**Films with (11-20) faces: search by electron affinity**

The goal is to find, among 9 films with (11-20) faces, one with an electron affinity of 3.74 eV ± 0.10 eV. Each candidate is calculated with HSE06@PBE in GPAW 26.7.0. Structure relaxation was done earlier, with PBEsol.

Previous calculations provide the band gap of every candidate, as listed below.

| candidate | crystal structure | film | band gap (eV) |
|---|---|---|---|
| AlInAs2(11-20) | R3m | 10.4 Å | 1.405 |
| Li2In2S3O(11-20) | – | 8 Å, O at the surface | 3.417 |
| GaInP2(11-20) | P3m1 | 6.0 Å | 1.724 |
| Zn4TeSe2S(11-20) | P3m1 | 8.0 Å | 2.854 |
| LaAgO2(11-20) | R-3m | 5.7 Å | 3.467 |
| Ga3AlN4(11-20) | P3m1 | 4.7 Å | 2.674 |
| La2SO2(11-20) | P-3m1 | 8.0 Å | 3.769 |
| GeSiC2(11-20) | R3m | 6.3 Å, H-capped | 3.498 |
| Zn3Te2S(11-20) | P3m1 | 8.3 Å | 2.706 |

The choice of candidate follows a trend seen in earlier results for films with (11-20) faces: a larger band gap mostly comes with a smaller electron affinity. For GeSiC2(11-20), the first candidate, the calculated electron affinity is 1.97 eV. Too low. The next candidate, Ga3AlN4(11-20), has a smaller band gap of 2.674 eV and gives 3.70 eV. This crystal matches the target of 3.74 eV, and the search ends after two runs.